**Worked problem: a target minimum direct gap among crystals that contain silicon**

Sought is a crystal among 11 crystals that contain silicon whose minimum direct gap lies within 0.20 eV of 3.84 eV. Calculations use LAK in VASP 6.6.1, one candidate after another. Known in advance is the mean atomic mass of every candidate:

```
candidate             mean atomic mass (u)
Si3N4 (Fd-3m)                           20
Si3GeC4 (P3m1)                          26
Si3Ge2 (R-3m)                           46
SiGeSn2O8 (C2/m)                        39
Sr3Si2Sb4 (C2/c)                        90
RuSi (P2_13)                            65
SiGeO4 (Cmmm)                           27
Si2SnC (Fmm2)                           47
Li4ZrTiSi2O10 (P4mm)                    21
SiO2 (P6_422)                           20
SiGe2 (C2/m)                            58
```

Among crystals that contain silicon, a higher mean atomic mass has mostly gone with a smaller minimum direct gap in earlier results, so the search uses this as a guide.

For SiGeSn2O8, the first candidate, the calculation gives 2.41 eV.

That is too low, so a crystal with a lower mean atomic mass comes next: Li4ZrTiSi2O10, with a mean atomic mass of 21 u. It gives 3.98 eV.

Since this result meets the target within the tolerance, this crystal is the answer.